The strain along [1-100] under uniaxial stress is sought at which the volume per atom of SiO2 (P6_222) reaches 13.93 Å³, within 0.01 Å³. This is answered by calculations with PBEsol in VASP 6.6.1. Available settings: -0.75, 0, +0.75 and +1.5 %. No other settings can be run.

The starting point is 0 %. There, 13.86 Å³ is found.
+0.75 % is chosen next. The reason is that the current value is too low and stretching a crystal usually gives it more volume. The run at +0.75 % gives 13.89 Å³.
The last two runs are joined by a straight line. It meets the target at about +1.75 %. At +1.5 %, the nearest setting, 13.93 Å³ is found.
The run at +1.5 % gives 13.93 Å³. The target is met. The search took three runs.

The following table shows all runs described so far. Earlier runs are placed first.

| strain (%) | volume per atom (Å³) |
|---|---|
| 0 | 13.86 |
| 0.75 | 13.89 |
| 1.5 | 13.93 |